For ScAl3 (Cu3Au type), we seek the isotropic strain that brings the volume per atom to 15.22 Å³, allowing a deviation of 0.07 Å³. The values come from unnamed-code calculations with LDA. Calculations are available at -3, -2.4, -1.8, -1.2, -0.6 and 0 % and at no other settings.

We begin at 0 %, where the calculation yields 16.40 Å³. With the current result too high, the next step follows from the fact that a stretched lattice has more volume per atom. That step is -0.6 %, and its value is 16.10 Å³.

Fitting a straight line to the last two runs gives an estimate of about -2.36 % for the target. With -2.4 % as the nearest available setting, the result is 15.24 Å³. With this result inside the tolerance, the search stops here, having taken three runs.

Each of the runs discussed so far appears in the table that follows, arranged in order of execution.

| strain (%) | volume per atom (Å³) |
|---|---|
| 0 | 16.40 |
| -0.6 | 16.10 |
| -2.4 | 15.24 |